Among 12 crystals that contain germanium, we look for one with a minimum direct gap of 1.800 eV, to within 0.060 eV. Each candidate is calculated in turn with HSE06, using PySCF. For the structures themselves we relied on a previous relaxation with PBE. We already know the mean atomic mass of all candidates, as follows.

```json
[
  {"candidate": "Si5Ge (P3m1)", "mean atomic mass (u)": 35.51},
  {"candidate": "Si7Ge (P-43m)", "mean atomic mass (u)": 33.65},
  {"candidate": "Si2Ge (P3m1)", "mean atomic mass (u)": 42.93},
  {"candidate": "Si7Ge (P-4m2)", "mean atomic mass (u)": 33.65},
  {"candidate": "SiGe (Imm2)", "mean atomic mass (u)": 50.36},
  {"candidate": "SiGe3 (P6_3mc)", "mean atomic mass (u)": 61.49},
  {"candidate": "SiGeSn2 (C2/m)", "mean atomic mass (u)": 84.53},
  {"candidate": "GeSnO4 (Cmmm)", "mean atomic mass (u)": 42.56},
  {"candidate": "SiGe3 (P-6m2)", "mean atomic mass (u)": 61.49},
  {"candidate": "SiGe3 (P-3m1)", "mean atomic mass (u)": 61.49},
  {"candidate": "TiGeO4 (Cmmm)", "mean atomic mass (u)": 30.75},
  {"candidate": "Si6GeSn (R3m)", "mean atomic mass (u)": 44.98}
]
```

Among crystals that contain germanium, a higher mean atomic mass has mostly gone with a smaller minimum direct gap in earlier results. We use this to decide which candidate to try.

Our first choice is SiGe3 (P6_3mc). The result is 0.659 eV.

The value falls short, so we go to Si5Ge, whose mean atomic mass of 35.51 u is lower. We obtain 2.057 eV.

A straight line through the last two results puts the target at a mean atomic mass of about 40.29 u. Of the remaining candidates, GeSnO4 comes nearest (42.56 u), and it gives 2.022 eV.

Since the value is too high, we pick a candidate with a higher mean atomic mass. That is Si6GeSn, at 44.98 u, which yields 0.839 eV.

Too low. The next candidate, Si2Ge, has a lower mean atomic mass of 42.93 u and gives 1.788 eV.

That matches the target of 1.800 eV, so this crystal is the one sought.